Search among films with (11-20) faces that contain carbon for a given density of states near the Fermi level

Which of 8 films with (11-20) faces that contain carbon has a density of states near the Fermi level of 0.44 states/eV per atom, within 0.01 states/eV per atom? Candidates are calculated one at a time with LDA in GPAW 26.7.0. From earlier calculations, the candidates have the following values of mean nearest-neighbour distance:

\begin{tabular}{lrrr}
\hline
candidate & crystal structure & film & mean nearest-neighbour distance (Å) \\
\hline
Si3Ge2C(11-20) & P3m1 & 5.4 Å & 2.14 \\
V2CO(11-20) & R-3m & 8.7 Å & 1.96 \\
Si2GeC(11-20) & R3m & 5.0 Å & 1.98 \\
Si2Ge5C(11-20) & P3m1 & 5.6 Å & 2.21 \\
VBC(11-20) & P-6m2 & 5.5 Å & 1.78 \\
TaNbC2(11-20) & R-3m & 9.4 Å & 2.14 \\
SiGe2C(11-20) & R3m & 5.3 Å & 2.00 \\
Ge3C(11-20) & R3m & 5.4 Å & 2.07 \\
\hline
\end{tabular}

In earlier results on films with (11-20) faces that contain carbon, mean nearest-neighbour distances and densities of states near the Fermi level mostly move in opposite directions, a larger mean nearest-neighbour distance going with a lower density of states near the Fermi level. The search relies on this. Starting with VBC(11-20), the result is 0.57 states/eV per atom. Since the value is too high, the next candidate is V2CO(11-20), whose mean nearest-neighbour distance is larger (1.96 Å). Result: 0.66 states/eV per atom. Against the rule of thumb, V2CO(11-20) moved the result away from the target. Mean nearest-neighbour distance alone does not decide, and the search goes on. To lower the result, Si3Ge2C(11-20) is tried, with a larger mean nearest-neighbour distance of 2.14 Å. It gives 0.41 states/eV per atom. This is too low, so the next candidate has a smaller mean nearest-neighbour distance: Ge3C(11-20), with 2.07 Å. It gives 0.44 states/eV per atom. The crystal therefore meets the target 0.44 states/eV per atom, which completes the search.